Our question is which of 14 films with (11-20) faces has an electron affinity of 2.35 eV, allowing a tolerance of 0.10 eV. We calculate the electron affinity with r2SCAN in VASP 6.6.1, one candidate after another. The structures used here were not relaxed with the same method but had been relaxed beforehand with PBE.

Earlier calculations have already provided the band gap for every candidate, as shown in the table below.

| candidate | crystal structure | film | band gap (eV) |
|---|---|---|---|
| In2AsP(11-20) | R3m | 6.4 Å | 0.86 |
| Rb2PdC2(11-20) | P-3m1 | 10.9 Å | 1.31 |
| MgZnSeS(11-20) | P3m1 | 8.1 Å | 3.13 |
| ScTlS2(11-20) | P6_3/mmc | 7.6 Å | 2.13 |
| Sc3AlN4(11-20) | R-3m | 6.3 Å | 1.53 |
| KCaCO3F(11-20) | P-6m2 | 12.9 Å | 4.63 |
| RbLaO2(11-20) | R-3m | 7.5 Å | 2.58 |
| Pb5TeS4(11-20) | R-3m | 8.6 Å | 1.55 |
| Cd5Te4S(11-20) | R3m | 6.9 Å | 1.83 |
| LiO(11-20) | P6_3/mmc | 7.9 Å | 2.44 |
| Cd2SeS(11-20) | R-3m | 7.9 Å | 0.60 |
| La2SO2(11-20) | P-3m1 | 10.2 Å | 2.84 |
| Al2Ga2InAs5(11-20) | R3m | 8.2 Å | 1.42 |
| WSiC2(11-20) | R3m | 6.2 Å | 0.16 |

To choose among the candidates, we rely on earlier results for films with (11-20) faces. In those, a larger band gap has mostly been accompanied by a smaller electron affinity. Our first choice is Al2Ga2InAs5(11-20). Its electron affinity turns out to be 3.95 eV. The result is too high. Following our rule, we turn to La2SO2(11-20), which has a larger band gap of 2.84 eV, and obtain 1.48 eV. From a linear estimate based on the last two results, the target lies at a band gap of about 2.34 eV. Among those left, LiO(11-20) is nearest (2.44 eV) and gives 2.40 eV. With this result we have found the crystal we were after, and no further calculations are needed. In total, the search for 2.35 eV took three runs.